Which biaxial strain in the (001) plane gives Ni2Cu3 (C2/m) a density of 9.138 g/cm³ within 0.020 g/cm³? Calculations with PBE in SIESTA answer this. Only -2, -1, 0, +1 and +2 % can be used as settings for the runs.

The search begins at +2 %, with a result of 8.826 g/cm³. The value so far is too low. Since stretching a crystal usually lowers its density, the next run uses +1 %, which gives 8.896 g/cm³. By a linear estimate, the target lies at about -2.5 %. The next run uses -2 %, the nearest available, and gives 9.133 g/cm³. That matches the target of 9.138 g/cm³ within the tolerance, and the search stops here.